The question is at which biaxial strain in the (11-20) plane the in-plane stress of GaInAsN (R3m) comes to 1.279 GPa to within 0.200 GPa. It is answered by calculations with PBEsol in VASP. Calculations can be carried out at the following settings only: -2, -1, +1 and +2 %.

At -1 % the first result is -0.844 GPa.

The current result is too low. It is known that more stretching needs more tensile stress, so the search moves to +1 %, where the value is 1.190 GPa.

The value is within the tolerance, which ends the search after two runs.